Biaxial strain in the (111) plane as a control on the density of CeO2 (fluorite)

At which biaxial strain in the (111) plane does the density of CeO2 (fluorite) come to 6.844 g/cm³, within 0.004 g/cm³? We answer this with LAK calculations in VASP. Runs are available at 0, +0.5, +1 and +1.5 % and at no other setting.

The first run, at +1.5 %, gives 6.817 g/cm³. The value so far is too low. Since stretching a crystal usually lowers its density, the search moves to +1 %, which gives 6.844 g/cm³. That meets the target of 6.844 g/cm³ within the tolerance, and the search stops after two runs.